A formation energy of -0.434 eV/atom, within 0.004 eV/atom, is sought among 8 crystals of space group P4/mmm. Candidates are calculated one after another with GAM in VASP 6.6.1. The volume per atom of every candidate is known from earlier calculations. It is listed in the following table.

| candidate | volume per atom (Å³) |
|---|---|
| TiAl3Ni2 | 13.289 |
| NbAl3Ni2 | 13.498 |
| SrCa2AsN | 24.388 |
| SrCa2PN | 23.386 |
| TaAl3Ni2 | 13.474 |
| SrCa2SbN | 25.856 |
| NiPt2Sn | 15.609 |
| Al3Ni2Pt | 12.951 |

In crystals of space group P4/mmm, the volume per atom and the formation energy mostly rise together, as earlier results show. Those with a larger volume per atom thus tend to have a higher formation energy. This guided the search.

The search starts with TiAl3Ni2. The result is -0.588 eV/atom. This is too low. A crystal with a larger volume per atom is next. This is SrCa2PN, with a volume per atom of 23.386 Å³. It gives -0.432 eV/atom. This crystal is therefore the one sought.